**Determination of the share of Sb replaced by P at which AlGa5Sb6 (Cm) attains a specified lattice parameter a**

A value of the share of Sb replaced by P is sought for which AlGa5Sb6 (Cm) has a lattice parameter a of 22.8487 Å, within 0.1000 Å. The lattice parameter a is calculated with PBE using VASP 6.6.1. Runs are limited to the following settings: 0, 16.7, 50, 83.3 and 100 %.

The initial run is carried out at 50 % and gives 21.4492 Å. As the result is too low and a single run does not indicate the direction, a second calculation is performed at 0 %, yielding 22.8204 Å. The tolerance is met, and no further runs are needed. In all, two runs were made.